Search over thickness of a film with (110) faces for a target band gap of GaSb (zinc blende)

The question addressed is at which thickness of a film with (110) faces the band gap of GaSb (zinc blende) reaches 0.39 eV, within 0.01 eV. This is answered by PBE calculations in VASP 6.6.1. Runs are possible at 4.4, 8.8, 13.2 and 17.6 Å and at no other settings.

A first run was made at 17.6 Å, giving 0.37 eV. The first run used an extreme setting and gave too low a value. The search can therefore proceed in one direction only, and 13.2 Å is selected next. The result is 0.39 eV. The result lies within the tolerance of the target, and no further runs are made. In total, two runs were required.